This search targets a mean nearest-neighbour distance of 2.635 Å (within 0.001 Å) for PtSn3Se8 (C2/m) by varying the biaxial strain in the (001) plane. All runs use rev-vdW-DF2 in CP2K. For this question I was limited to -1, -0.5, 0, +0.5 and +1 %.

My first run, at 0 %, gives 2.638 Å. At this point my result was too high. It is known that stretching a crystal usually moves its atoms apart, so the next setting I chose was -1 %, and it yielded 2.632 Å. A straight line through the last two runs reaches the target at about -0.50 %. The nearest available setting is -0.5 %, which gives 2.635 Å. The result agrees with 2.635 Å within the tolerance, which concluded the search. In total I made three runs.